**Finding the biaxial strain in the (001) plane that gives PtSnS4 (P2/m) a chosen minimum direct gap**

For PtSnS4 (P2/m), we search for the biaxial strain in the (001) plane that gives a minimum direct gap of 1.66 eV within 0.01 eV. The calculations use G0W0@PBE in ABINIT. Before these calculations, the crystal structures are relaxed with PBE+D3(BJ). Only the settings -2.25, -1.5, -0.75 and 0 % are open to calculation.

The first run, at -0.75 %, gives 1.79 eV. The value is too high. With only one run we cannot tell the direction, so we try -1.5 % as well and obtain 1.73 eV. From a linear estimate through the last two runs, the target lies at about -2.38 %. The closest setting we can use is -2.25 %, which gives 1.67 eV. This lies within the tolerance of the target, so the search ends.